The question was at which biaxial strain in the (100) plane the volume per atom of Fe2Ni5Pt (Pmmm) reached 11.586 Å³, within 0.030 Å³. We answered it with PET-OMat-S calculations in UPET. Runs were possible only at -3.6, -2.4, -1.2 and 0 %.

First we tried 0 %. That gave 11.735 Å³. Stretching a crystal usually gives it more volume. The value so far was too high, so this fixed the side to search. We ran -2.4 % and obtained 11.410 Å³. The linear estimate from the last two runs was about -1.1 %. The nearest setting we could use was -1.2 %. There the value was 11.590 Å³. This was within the tolerance. The search stopped.